For Si4GeC5 (Cm), we searched for the pressure yielding a lattice parameter b of 3.1679 Å within 0.0030 Å, with each run calculated at the GFN1-xTB level in tblite. Runs can be carried out only at 0, 4, 8 and 12 GPa, with no intermediate settings.

Starting at 0 GPa, we obtain 3.1884 Å.

It is known that pressure usually shortens the lattice parameters. As the value reached so far is too high, the search moves to the side this points to, where 4 GPa gives 3.1677 Å.

This value is within the tolerance, so the search ends after two runs.